The task is to identify which of 10 crystals of space group R32 has a volume per atom of 18.8 Å³ within 0.3 Å³. Candidates are calculated one after another with PET-OMat-S, using UPET. The table below summarizes the mean atomic mass of each candidate, which does not need to be calculated.

```
candidate    mean atomic mass (u)
Cr3Mo3Si2                      63
Cr3Mo3Ge2                      74
Ba2SrPt3Sb3                   146
Ag5Sn                         110
Ag3Au2Bi                      154
Cr3Mo3Sn2                      85
LiVC2O6                        18
Fe3Au3O8                       63
Sr2SiCO6                       31
Al5W                           53
```

In earlier results for crystals of space group R32, the mean atomic mass and the volume per atom mostly increase together. This relation, limited to crystals of space group R32, served as a guide in the search.

The first candidate is Cr3Mo3Si2, for which a volume per atom of 13.2 Å³ is obtained. A crystal with a higher mean atomic mass is required because the result lies below the target. Cr3Mo3Sn2, with a mean atomic mass of 85 u, is calculated next and gives 15.3 Å³. A straight line through the last two results places the target at a mean atomic mass of about 122 u. Of the remaining candidates, Ag5Sn (110 u) comes closest and gives 18.8 Å³. This is within the tolerance of the target, 18.8 Å³, and this crystal is therefore identified as the one sought. The search ended after three runs.